This example searches among 14 crystals that contain indium. The goal is a minimum direct gap of 0.959 eV, within 0.100 eV. Each run calculates one candidate with HSE06 in VASP. The crystal structures were relaxed beforehand with LDA. The table lists the known mean atomic mass of each candidate.

| candidate | structure | mean atomic mass (u) |
|---|---|---|
| GaIn3P4 | P-43m | 67 |
| In2CS | R3m | 68 |
| Sc2InN3 | P3m1 | 41 |
| ScAlInN3 | P3m1 | 38 |
| Ga5InN6 | P-3m1 | 46 |
| In3As2P | I-4m2 | 88 |
| InAgAsI | R3m | 106 |
| InGaZnO4 | R3m | 45 |
| LuInN2 | P3m1 | 79 |
| InCuO2 | P6_3/mmc | 53 |
| GaInN2 | P3m1 | 53 |
| Cs2In2Br3F3 | R3m | 79 |
| ScInN2 | Cm | 47 |
| Al3InN4 | Pm-3m | 31 |

To choose, we look at earlier results for crystals that contain indium. There, a smaller minimum direct gap mostly goes with a higher mean atomic mass. First we calculate ScInN2. This gives 2.565 eV. Too high. We move to a higher mean atomic mass and choose LuInN2 (79 u). This gives 2.136 eV. The value is above the target. The next candidate should have a higher mean atomic mass. We take InAgAsI, whose mean atomic mass is 106 u. The result is 1.059 eV. The search ends here, since this crystal is the one we looked for.